Adjusting biaxial strain in the (010) plane to obtain a given minimum direct gap for Zr2HfTiO8 (C222)

This section determines the biaxial strain in the (010) plane at which Zr2HfTiO8 (C222) attains a minimum direct gap of 5.66 eV, within 0.05 eV, using evGW@r2SCAN calculations carried out in VASP. Geometries were taken from an earlier relaxation with PBEsol. Calculations are available at -3, -1.5, 0, +1.5 and +3 % and at no other settings.

At 0 %, the starting point, the result is 5.90 eV. The value exceeds the target, but one run alone does not reveal which way the setting should change. A second run at -3 % gives 6.39 eV. Drawing a straight line through the two latest points, one expects the target at roughly +1.5 %. At +1.5 %, the nearest setting available, the calculation gives 5.68 eV. This lies within the tolerance of the target, and the search ends after three runs.

Each of the runs discussed so far appears in the table that follows, arranged in order of execution.

```
strain (%)  minimum direct gap (eV)
0                              5.90
-3                             6.39
1.5                            5.68
```